To find the pressure at which InAgPCl (P-6m2) has a lattice parameter c of 5.5432 Å (within 0.0090 Å), I ran a series of PBE calculations in ABINIT. No settings other than 0, 2, 4 and 6 GPa can be used for the runs.

At 0 GPa, the calculation gives 5.6083 Å. Because pressure usually shortens the lattice parameters, and the current value is too high, the appropriate next step is 4 GPa. The run there gives 5.4827 Å. Drawing a straight line through the two most recent points puts the target near 2.1 GPa, so the next run is at 2 GPa, the closest setting available, and it yields 5.5395 Å. This agrees with 5.5432 Å within the tolerance, so no further runs are needed.